Target: maximum zone-centre phonon frequency without LO shift of 235 cm⁻¹, tolerance 6 cm⁻¹. Candidates: 8 crystals that contain platinum. Method: PBEsol. Program: the unnamed code. Calculations are made one candidate at a time. Candidates and their known mean atomic mass:

```
candidate              mean atomic mass (u)
Cu3Pt2 (P-3m1)                       116.16
Al6Co3PtRu2 (P4/mmm)                  61.33
PtWSi (half-Heusler)                 135.67
LuPtSb (half-Heusler)                163.94
PtRh (R-3m)                          149.00
Ti2Pt2SiGe (P-4m2)                    97.77
CuPt2 (I4/mmm)                       151.24
Pt2W (I4/mmm)                        191.33
```

The choice is guided by earlier results for crystals that contain platinum: in these, the maximum zone-centre phonon frequency without LO shift is mostly lower where the mean atomic mass is higher. The first candidate is PtWSi. Its maximum zone-centre phonon frequency without LO shift is 255 cm⁻¹. Above target. Selecting a higher mean atomic mass: PtRh, mean atomic mass 149.00 u, result 232 cm⁻¹. The result agrees with the target of 235 cm⁻¹ within the tolerance. This crystal is therefore the one sought, found after two runs.